The task is to find, among 13 crystals that contain lanthanum, a crystal with a formation energy of -0.78 eV/atom, to within 0.10 eV/atom. Each candidate is calculated separately with PBE in VASP. Earlier calculations give the volume per atom of each candidate. The table below lists these values.

```
candidate	structure	volume per atom (Å³)
LaOs3Pb2	P6/mmm	21.5
La2PtSiO6	P4/mmm	12.6
La3Ni2Pd5As4	C2/m	18.6
Ba2LaTaO6	C2/m	16.4
La2Ni2Rh3C4	Fmmm	13.2
LaAgAu	P-6m2	24.8
NaLaVO4	I4mm	12.6
LaGaCo5	P6_3/mmc	14.3
LaF3	Pnma	14.6
LaLuTa2O8	C2	13.0
La2CoPtSi2	Pmmn	20.7
CaLa2Hf	P-3m1	33.5
LaSiGe	I-4m2	23.1
```

In earlier results for crystals that contain lanthanum, crystals with a larger volume per atom mostly show a higher formation energy. The choice of candidate follows this trend.

Our first calculation is for LaF3. The formation energy is -4.17 eV/atom. Too low. To bring the value up, we move to a larger volume per atom. The next candidate is LaAgAu with 24.8 Å³, and it gives -0.59 eV/atom. From the last two points, a straight line gives a volume per atom of about 24.3 Å³ for the target. We pick LaSiGe, whose volume per atom of 23.1 Å³ is nearest, and obtain -0.67 eV/atom. Following the straight line through the last two results leads to a volume per atom near 20.8 Å³. The best match left is La2CoPtSi2, at 20.7 Å³. Its value is -0.83 eV/atom. That value is near enough to the target, and we stop here with this crystal.